Searching among crystals that contain tellurium for a chosen density

Among 9 crystals that contain tellurium, the search is for a crystal with a density of 5.37 g/cm³, allowing 0.03 g/cm³. Each candidate's density is computed in turn with PBEsol in CP2K 2026.2.

The table below gives the known mean atomic mass of every candidate.

| candidate | structure | mean atomic mass (u) |
|---|---|---|
| GaAgTe2 | I-42d | 108.2 |
| TiSn3Te4S4 | C2/m | 86.9 |
| Sb4Te3SeS2 | Cm | 101.3 |
| HgZnTe2 | P4/mmm | 130.3 |
| Cd2TeS | P3m1 | 96.1 |
| K2TeOF4 | Cmcm | 37.2 |
| ScNbSi2Te8 | Cm | 101.2 |
| ZnTe | P6_3mc | 96.5 |
| PbTe | zinc blende | 167.4 |

The choice of candidates is guided by a trend seen in earlier results for crystals that contain tellurium, in which a higher mean atomic mass is mostly accompanied by a higher density. The search starts with HgZnTe2, which gives 8.46 g/cm³. Since the value is too high, the next candidate should have a lower mean atomic mass. K2TeOF4, with 37.2 u, gives 3.37 g/cm³. The target should lie near a mean atomic mass of 73.8 u, by a straight line through the last two results. TiSn3Te4S4 has 86.9 u, the nearest value left. The calculation gives 5.23 g/cm³. A linear estimate from the last two results gives a mean atomic mass of about 90.6 u. Cd2TeS is nearest among those left. Its mean atomic mass is 96.1 u, and it gives 5.36 g/cm³. That matches the target of 5.37 g/cm³, so this crystal is the one being looked for.